The aim is to find the pressure at which Zr2HfTiO8 (P-4m2) has a density of 7.11 g/cm³, to within 0.03 g/cm³. The runs use PBEsol in GPAW. Calculations can be done at 0, 4, 8 and 16 GPa and at no other setting.

The search begins at 0 GPa, with a result of 6.96 g/cm³. So far the result is too low. We know that pressure raises the density. That points to 8 GPa, which gives 7.23 g/cm³.

The last two runs, joined by a straight line, point to about 4.4 GPa. So the next run is at 4 GPa, the nearest setting available, and it gives 7.10 g/cm³. That is within the tolerance, so the search stops here.